## Locating the share of Cl replaced by F at which ZrCl2 (single layer) reaches the wanted ionisation energy

We look for the share of Cl replaced by F that gives ZrCl2 (single layer) an ionisation energy of 3.940 eV, to within 0.010 eV, using PBEsol+SOC in GPAW. The structures come from an earlier relaxation with PBEsol, a different method from the one used here. The setup allows runs at 0, 33.3, 66.7, 83.3 and 100 % and at no other settings.

First run at 33.3 %: 4.032 eV.

Too high so far, and the direction is unclear from a single run. We add a run at 66.7 %: 4.146 eV.

From the last two runs a straight line gives roughly 6 %. We take 0 % as the nearest setting. Result: 3.945 eV.

That is within the tolerance. The search takes three runs in total.

All runs so far appear here in order:

| share replaced (%) | ionisation energy (eV) |
|---|---|
| 33.3 | 4.032 |
| 66.7 | 4.146 |
| 0 | 3.945 |